Calculations with PBEsol in Quantum ESPRESSO 7.5 are used to find which of 10 crystals of four elements has a minimum direct gap of 1.374 eV. Candidates are taken one by one, and a deviation of up to 0.090 eV is accepted. For each candidate, the formation energy is already known from previous calculations. The table lists these values.

```
candidate	formation energy (eV/atom)
Na4TlBrCl4 (R-3m)	-1.64
K5PS4Cl2 (Amm2)	-1.31
TaNbIn2O8 (P2)	-2.39
Sc2Ga3InN6 (P-3m1)	-0.74
Ca2TaGaN4 (P4mm)	-0.98
Si4GePbN8 (I-4)	-0.58
CdHgW2O8 (P2)	-1.73
Sr2ZrTiO6 (Pmm2)	-3.30
Cs2S3N2O3 (Pm)	-0.57
Sc4ZnCdO8 (F-43m)	-2.95
```

For crystals of four elements, earlier results show that the minimum direct gap is mostly smaller where the formation energy is higher. This helps in choosing which candidate to try.

The search starts with Na4TlBrCl4, which gives 3.838 eV. The value lies above the target, so the next candidate needs a higher formation energy. Cs2S3N2O3, with -0.57 eV/atom, gives 1.320 eV. The target of 1.374 eV is met by Cs2S3N2O3, at 1.320 eV. That took two runs.